## Search among crystals that contain nickel for a target volume per atom

The volume per atom of 14 crystals that contain nickel is calculated one by one with PBE+U in VASP 6.6.1 until one comes to 13.0 Å³ within 0.4 Å³.

Known values of mean atomic mass for all candidates:

| candidate | structure | mean atomic mass (u) |
|---|---|---|
| Gd6Cd4Ni13 | Im-3m | 93.7 |
| KNa7Ni2O6 | C2/m | 25.8 |
| KNiGeO4 | Cc | 33.5 |
| Ba2NiGe2O7 | P2_12_12 | 49.2 |
| Al2NiF9 | Cmcm | 23.6 |
| RbTlNiO2 | Cccm | 76.1 |
| Eu3NiAgPd | P2_1/m | 121.5 |
| Ca4Ni3F14 | P-62m | 28.7 |
| SrLiNiF6 | P-31c | 29.7 |
| LuNiBi | half-Heusler | 147.5 |
| Sr3Ni10O17 | C2/m | 37.4 |
| BaV2Ni2O8 | R-3 | 37.3 |
| Ca2Ni2CuO5 | Cmmm | 34.1 |
| Cr8Fe3NiO16 | P1 | 32.1 |

The candidates are crystals that contain nickel. Earlier results for crystals that contain nickel indicate that a higher mean atomic mass mostly comes with a larger volume per atom, and this guides which candidate is tried.

The search begins with KNa7Ni2O6, whose volume per atom comes out at 15.9 Å³. Above target, so a lower mean atomic mass is needed. Al2NiF9, at 23.6 u, gives 13.2 Å³. This matches the target of 13.0 Å³ within the tolerance, so the crystal is the one looked for.